Search among crystals of space group P3m1 for a target density of states near the Fermi level

I looked for a crystal among 8 crystals of space group P3m1 with a density of states near the Fermi level of 0.281 states/eV per atom, within 0.010 states/eV per atom, calculating the density of states near the Fermi level for one candidate at a time with SCAN in GPAW. Prior to these calculations, the crystal structures were relaxed with rev-vdW-DF2.

I used the already known mean atomic masses of the candidates, collected in the following table.

| candidate | mean atomic mass (u) |
|---|---|
| AuSn2SbTe5 | 133 |
| Si3Ge2SnC2 | 47 |
| AuPb2SbTe5 | 152 |
| AuGe2SbTe5 | 122 |
| Al2CuGeSe5 | 65 |
| PtTeSe | 134 |
| Mo3Ge2Sn2C3 | 71 |
| SiGe3C2 | 45 |

To choose among the candidates, I relied on earlier results for crystals of space group P3m1: in these, the density of states near the Fermi level is mostly higher where the mean atomic mass is higher. For the first candidate, Al2CuGeSe5, the calculation gives 0.374 states/eV per atom. Because this is too high, I picked SiGe3C2 next, with a lower mean atomic mass (45 u). The calculation yields 0.281 states/eV per atom. That is within the tolerance of the target, and I stopped the search at this crystal.